This report covers a search among 15 crystals of space group Cm for a band gap of 1.09 eV within 0.10 eV. Each candidate is calculated separately with PBEsol in the unnamed code.

The mean nearest-neighbour distance of each candidate is known from earlier calculations and is listed below.

<table>
<tr><th>candidate</th><th>mean nearest-neighbour distance (Å)</th></tr>
<tr><td>Ge3SnTe2Se2</td><td>2.7351</td></tr>
<tr><td>Ga3Sn</td><td>2.5472</td></tr>
<tr><td>Al2In4As3P3</td><td>2.4924</td></tr>
<tr><td>GaIn3As4</td><td>2.5434</td></tr>
<tr><td>ZrTiPb2O6</td><td>2.0108</td></tr>
<tr><td>Y7AlN8</td><td>2.1524</td></tr>
<tr><td>YSc2AlN4</td><td>2.1409</td></tr>
<tr><td>Zn2CdTe2Se</td><td>2.5436</td></tr>
<tr><td>YAlGa2O6</td><td>1.8917</td></tr>
<tr><td>B6PN5</td><td>1.5959</td></tr>
<tr><td>Zr2Ti3</td><td>2.8752</td></tr>
<tr><td>In7Sb4As3</td><td>2.6993</td></tr>
<tr><td>LuY2ScO6</td><td>2.1237</td></tr>
<tr><td>Zr4Si3Ge5</td><td>2.6273</td></tr>
<tr><td>In6SbAs4P</td><td>2.6140</td></tr>
</table>

Earlier results for crystals of space group Cm show that those with a larger mean nearest-neighbour distance mostly have a smaller band gap. This guides the choice of candidates. Run 1: Al2In4As3P3, 0.69 eV. The value falls short of the target. Next is Y7AlN8, which has a smaller mean nearest-neighbour distance (2.1524 Å). Result: 1.10 eV. This is the crystal that was looked for, and the search ends.